**How the pressure can bring RuC3Br2O3 (C2/m) to a wanted density**

This part of the report searches for the pressure that gives RuC3Br2O3 (C2/m) a density of 3.3 g/cm³, within 0.1 g/cm³, based on calculations with r2SCAN+D3(BJ)-ATM in the unnamed code. Only the settings 0, 2, 4 and 8 GPa were available for the runs.

I started with a run at 2 GPa, which gives 3.7 g/cm³.

It is known that pressure raises the density. As the current value was too high, this pointed towards 0 GPa, and that run returned 3.3 g/cm³.

As this falls within the allowed deviation from 3.3 g/cm³, the search stopped here, having taken two runs in total.